The question here is which share of Ni replaced by Li brings the longitudinal speed of sound of NiH (rock salt) to 6.374 km/s, within 0.080 km/s. We answer it with PBEsol calculations in Quantum ESPRESSO. The possible settings are 0, 25, 50 and 100 %. Runs at other values are not an option.

At 50 %, the first calculation comes out at 6.891 km/s. That lies above the target. To see which way to go, a second run is made at 25 %, and it gives 6.606 km/s. On a straight line through the last two points, the target sits at about 5 %. The closest setting available is 0 %, with a result of 6.415 km/s. With this result inside the tolerance, the search is complete after three runs.

Here is the full list of runs, set out in the order in which they were made.

```
share replaced (%)	longitudinal speed of sound (km/s)
50	6.891
25	6.606
0	6.415
```